At which strain along [100] under uniaxial stress does Ir2SiGe (Pmn2_1) attain a volume per atom of 14.59 Å³ (tolerance 0.01 Å³)? This is addressed with PBEsol calculations performed in VASP 6.6.1. Calculations are available only at the following settings: -3, -2, -1 and 0 %.

An initial run at 0 % gives 14.71 Å³. It is known that stretching a crystal usually gives it more volume. As the value so far is too high, the search moves to −2 %, which gives 14.63 Å³. A linear fit to the two most recent results places the target near −3.0 %. At −3 %, the nearest setting available, the result is 14.58 Å³. The target of 14.59 Å³ is thus reached within tolerance after three runs.

The following table gives each run described above, in the order in which it was made.

```
strain (%)	volume per atom (Å³)
0	14.71
-2	14.63
-3	14.58
```